Which of these 8 crystals of space group R3m has a band gap of 0.90 eV, within 0.05 eV? We find out by running PBE+D4 in VASP on one candidate at a time. The geometry comes from another method: we relax each crystal structure with PBE before computing anything else. We already know the mean atomic mass of every candidate, so we list it here:

```
candidate	mean atomic mass (u)
In2TeC	92.31
AlBAs2	46.91
AlBSb2	70.33
AlBP2	24.93
LiAlS2	24.51
Li2Zn2AsP	41.76
Al5As3P2	42.16
GaIn4Bi5	157.39
```

Here the mean atomic mass helps us. For crystals of space group R3m, earlier results show that a higher mean atomic mass mostly means a smaller band gap, so we pick candidates accordingly.

We try AlBAs2 first and find 0.46 eV. Too low. We move to a lower mean atomic mass and take LiAlS2, whose mean atomic mass is 24.51 u. It gives 1.52 eV. Fitting a straight line to the last two results, we land at a mean atomic mass of roughly 37.61 u. Among those left, Li2Zn2AsP is closest with 41.76 u, and it gives 0.93 eV. Here we find it: this is the crystal we are after.